### Tuning the density of Ti2NiWSi4 (Pm) through the biaxial strain in the (100) plane

The aim is to find the biaxial strain in the (100) plane at which the density of Ti2NiWSi4 (Pm) reaches 6.761 g/cm³ within 0.010 g/cm³. Each run uses MACE-MPA-0 in MACE. Only the settings -3, -2, -1 and 0 % are available for calculation.

A first calculation at -3 % gives 6.976 g/cm³. The search has so far given a value that is too high. We used the fact that stretching a crystal usually lowers its density to choose the next setting. That setting is -2 %. The result is 6.904 g/cm³. The last two runs, joined by a straight line, point to about 0.0 %. The closest available setting, 0 %, gives 6.755 g/cm³. The deviation from 6.761 g/cm³ is within the tolerance. In total, the search took three runs.